Task: find, among 8 crystals of 5 elements, a crystal whose longitudinal speed of sound is 3.1 km/s (tolerance 0.1 km/s). Method: PET-OMat-S, program: UPET 0.3.1, one candidate per run.

For each candidate, the mean atomic mass is already available:

| candidate | mean atomic mass (u) |
|---|---|
| Al4NiPtIrRu (Pmmm) | 82 |
| KNbCdWO6 (F-43m) | 52 |
| Li2AlGaTeSe3 (P1) | 59 |
| MnCuAgSiTe4 (I-4) | 96 |
| Mg4CoNiIr10B4 (P4/m) | 109 |
| CdAg2SnTe3S (Cm) | 108 |
| Al3Ga3Bi2SbAs3 (Cm) | 88 |
| HfTiNbMoO8 (P2) | 45 |

For crystals of 5 elements, earlier results indicate that the longitudinal speed of sound is mostly lower where the mean atomic mass is higher. The choice of candidates follows this trend. We start with MnCuAgSiTe4. The result is 3.5 km/s. Since the value exceeds the target, we move to a higher mean atomic mass and take CdAg2SnTe3S, whose mean atomic mass is 108 u. The result is 3.1 km/s. This crystal meets the target 3.1 km/s within the tolerance, so it is the one sought. The search ends after two runs.